For CdZnS2 (P3m1), the biaxial strain in the (0001) plane was sought at which the volume per atom equalled 22.644 Å³ to within 0.040 Å³. All runs used PET-MAD-S 1.6 in UPET 0.3.1. No runs could be made outside the settings -1, 0, +1 and +2 %.

Run one was done at 0 % and gave 22.375 Å³. It was known that stretching a crystal usually gives it more volume. As the current value was too low, the search moved to +1 %, which gave 22.651 Å³. This satisfied the target value, 22.644 Å³, within the tolerance. The search was stopped after two runs.